# Finding the biaxial strain in the (001) plane that gives NiCu5 (C2/m) a target density

The aim is to find the biaxial strain in the (001) plane that brings the density of NiCu5 (C2/m) to 9.47 g/cm³, within 0.02 g/cm³. Each run is a PBEsol calculation in VASP. For reference, the available settings are -2.25, -1.5, -0.75 and 0 %, and no others.

Starting at 0 %, the calculation gives 9.35 g/cm³. So far the result is too low, and stretching a crystal usually lowers its density. The search therefore continues with −0.75 %, and the value becomes 9.44 g/cm³. That was a step in the right direction, though too short. At −1.5 %, further along, the result is 9.53 g/cm³. Neither −1.5 % nor −0.75 % gives a result within the tolerance, although the target of 9.47 g/cm³ lies between them and they are neighbours. The closer of the two is −0.75 %, at 9.44 g/cm³. Linear interpolation puts the target at about −1.00 %.